### Finding a crystal of the required maximum zone-centre phonon frequency without LO shift among crystals of three elements

The question is which of 9 crystals of three elements has a maximum zone-centre phonon frequency without LO shift of 327 cm⁻¹, to within 20 cm⁻¹. The maximum zone-centre phonon frequency without LO shift is calculated for one candidate at a time with PBE+D3(BJ) in GPAW. From earlier work, the bulk modulus of each candidate is as follows.

| candidate | structure | bulk modulus (GPa) |
|---|---|---|
| In2SeS | P6_3mc | 29.48 |
| ZrPtSe4 | P2/m | 41.19 |
| ZrSiTe | P4/nmm | 89.85 |
| ZnCdCl4 | P2/m | 22.54 |
| BaLiBi | P-62m | 29.16 |
| NaAgSe | P4/nmm | 43.57 |
| ScInO3 | P3m1 | 104.10 |
| WMoO4 | Cm | 105.66 |
| Sn2SeS3 | P3m1 | 36.11 |

Previous results suggest that, for crystals of three elements, the maximum zone-centre phonon frequency without LO shift is mostly higher where the bulk modulus is higher. Candidates are picked with this in mind.

Starting with WMoO4: 713 cm⁻¹. Above target, hence a candidate with a lower bulk modulus: Sn2SeS3, with 36.11 GPa, giving 339 cm⁻¹. This is the crystal we were looking for, so the search stops here.